Which share of Hg replaced by Cd gives Hg5Te4S (Imm2) the formation energy we want?

In this exercise, we look for the share of Hg replaced by Cd at which Hg5Te4S (Imm2) has a formation energy of -0.3409 eV/atom, to within 0.0100 eV/atom. The calculations use PBEsol in VASP. In this exercise, calculations are limited to 0, 20, 60, 80 and 100 %.

Starting at 100 %, we obtain -0.4095 eV/atom.

With 60 %, the next run gives -0.2939 eV/atom. This is the only direction left, because the first run used the last setting at one end of the range and its value was too low.

Fitting a straight line through the last two runs gives about 76 % for the target. The next run is therefore at 80 %, the nearest available setting, and gives -0.3427 eV/atom.

The result is within the tolerance, and the search is finished after three runs.